Target: an effective hole mass of 0.893 mₑ, within 0.060 mₑ, among 12 crystals that contain calcium. Candidates are calculated sequentially with WC in SIESTA.

For reference, the table below lists the minimum direct gap of every candidate, taken from earlier calculations.

| candidate | structure | minimum direct gap (eV) |
|---|---|---|
| Sr2CaTe3 | P-3m1 | 2.64 |
| Sr2CaSe3 | P-3m1 | 2.93 |
| CaPbF4 | R-3m | 4.86 |
| CaF2 | fluorite | 7.55 |
| CaMgHN | I-4m2 | 1.83 |
| Ca2TiPbO6 | Fm-3m | 1.93 |
| Ba2CaB2O6 | R-3m | 4.41 |
| CaSiO3 | cubic perovskite | 4.75 |
| CaMgNCl | I-4m2 | 1.42 |
| Rb2CaH4 | I4/mmm | 3.17 |
| CaMg2BiP | P3m1 | 0.60 |
| CaMgNF | I-4m2 | 0.89 |

Earlier results for crystals that contain calcium show that those with a larger minimum direct gap mostly have a larger effective hole mass, and this guides the choice of the next candidate.

For the first candidate, CaF2, the result is 1.918 mₑ. As the value exceeds the target, a crystal with a smaller minimum direct gap is chosen next. This is CaPbF4, at 4.86 eV, and the result is 4.517 mₑ. Unexpectedly, CaPbF4 moves the result away from the target, indicating that more than the minimum direct gap is at work. Further candidates are therefore calculated. Since the value is too high, CaMgNF is tried next because of its smaller minimum direct gap of 0.89 eV. Its result is 0.858 mₑ. This crystal meets the target of 0.893 mₑ, which concludes the search after three runs.